The question was what biaxial strain in the (0001) plane brings the mean nearest-neighbour distance of CaHfAs2 (R-3m) to 2.802 Å, give or take 0.001 Å. I searched for the answer with MACE-MPA-0 in MACE. Any run I do has to be at one of -1, -0.5, 0, +0.5 and +1 %, as no other settings are possible.

My first run, at 0 %, gave 2.792 Å. The last result was too low, and since stretching a crystal usually moves its atoms apart, +0.5 % was the sensible next setting. That run gave 2.797 Å. A straight line through the last two runs reaches the target at about +1.00 %. The nearest setting I could use was +1 %, and it gave 2.802 Å. Close enough to the target, so I stopped here.

Below are all the runs I just described, in the order I made them.

| strain (%) | mean nearest-neighbour distance (Å) |
|---|---|
| 0 | 2.792 |
| 0.5 | 2.797 |
| 1 | 2.802 |